**Crystals of space group I-4m2 with a chosen minimum direct gap**

This entry searches 10 crystals of space group I-4m2 for one with a minimum direct gap of 1.2 eV, within 0.1 eV. Each candidate is calculated in turn with LDA in CP2K. For each candidate, the volume per atom is known from earlier calculations:

\begin{tabular}{lr}
\hline
candidate & volume per atom (Å³) \\
\hline
AlGa2N3 & 10.864 \\
AlGa2As3 & 22.252 \\
Mg4SbNCl2 & 19.169 \\
ScAl2N3 & 11.347 \\
AlGa2Sb3 & 27.988 \\
VInSi2O8 & 9.890 \\
Al2InAs2P & 23.100 \\
Si4GeC5 & 10.339 \\
AlGa2P3 & 19.815 \\
AlIn2N3 & 13.387 \\
\hline
\end{tabular}

In earlier results for crystals of space group I-4m2, the ones with a larger volume per atom mostly had a smaller minimum direct gap. This serves as a guide for the search.

The first candidate is AlGa2P3, and its minimum direct gap comes out as 1.6 eV. Too high. Moving to a larger volume per atom, the next choice is Al2InAs2P (23.100 Å³), which yields 1.2 eV. This is the crystal that was being looked for, so the search ends here.